Search over biaxial strain in the (100) plane for a wanted volume per atom of CoNiPt2 (Cmmm)

For CoNiPt2 (Cmmm), the biaxial strain in the (100) plane was sought at which the volume per atom equalled 12.694 Å³ to within 0.020 Å³. The runs used PBEsol in VASP 6.6.1. The workflow allowed runs at -0.75, 0, +0.75 and +1.5 % and at no other settings.

The search began at 0 %, which gave 12.819 Å³.

Because stretching a crystal usually gives it more volume, a result that was too high indicated which side to search next. The workflow ran -0.75 % and obtained 12.706 Å³.

With the result within the tolerance around the target of 12.694 Å³, the search was complete after two runs.